**Screening crystals that contain vanadium for a target maximum zone-centre phonon frequency without LO shift**

We are looking for a crystal among 9 crystals that contain vanadium whose maximum zone-centre phonon frequency without LO shift is 934.6 cm⁻¹, to within 20.0 cm⁻¹. Each candidate is calculated with PET-OMat-S in UPET, one after the other.

For each candidate, the mean nearest-neighbour distance is known from previous calculations, as listed below.

```
candidate,structure,mean nearest-neighbour distance (Å)
LiLaV2O7,I-4m2,1.93
HfV3O8,Cmmm,1.94
ZrVMoN3,Imm2,1.97
V2NiMoSi2,R3m,2.43
Ta2VC3,I4/mmm,2.15
Ta2V3CN4,Amm2,2.13
BiVO4,P-4m2,2.19
VGeSnC,P-4m2,2.23
HfVCu2O4,P4/mmm,2.18
```

For crystals that contain vanadium, previous results suggest that the mean nearest-neighbour distance and the maximum zone-centre phonon frequency without LO shift tend to move in opposite directions: a larger mean nearest-neighbour distance mostly means a lower maximum zone-centre phonon frequency without LO shift. The search makes use of this.

1. A first run for HfV3O8 yields 777.9 cm⁻¹.
2. Too low. We therefore moved to a smaller mean nearest-neighbour distance and took LiLaV2O7, with 1.93 Å. It yields 946.1 cm⁻¹.

The result lies close enough to 934.6 cm⁻¹, which makes this crystal the one we wanted. The search ended after two runs.